## Screening crystals of space group P-4m2 for a target elastic constant C11

Which of 12 crystals of space group P-4m2 has an elastic constant C11 of 169.6 GPa, to within 3.0 GPa? To answer this, the elastic constant C11 is calculated for one candidate at a time, with PET-OMAD-S in UPET 0.3.1. Previous calculations provide the mean nearest-neighbour distance of each candidate, and the table below gathers them together.

| candidate | mean nearest-neighbour distance (Å) |
|---|---|
| Al6BiSb5 | 2.674 |
| Cd4Te3Se | 2.752 |
| AlGa3P4 | 2.358 |
| Pt2BrN | 2.161 |
| Zn6Te5Se | 2.589 |
| In2AsP | 2.576 |
| ZnCdO2 | 2.032 |
| ZnCd3S4 | 2.454 |
| GaAlSb2 | 2.653 |
| Zn6Te3SeS2 | 2.453 |
| YGaN2 | 2.064 |
| Al3InSb2As2 | 2.574 |

Since earlier results for crystals of space group P-4m2 show the elastic constant C11 mostly to be lower when the mean nearest-neighbour distance is larger, the candidates are chosen with this in mind.

First, In2AsP is calculated, giving 103.5 GPa.

Since the value falls short of the target, the next candidate should have a smaller mean nearest-neighbour distance. This is Pt2BrN, at 2.161 Å, which yields 167.8 GPa.

The result fits the target, so this is the crystal in question. In all, two runs were made.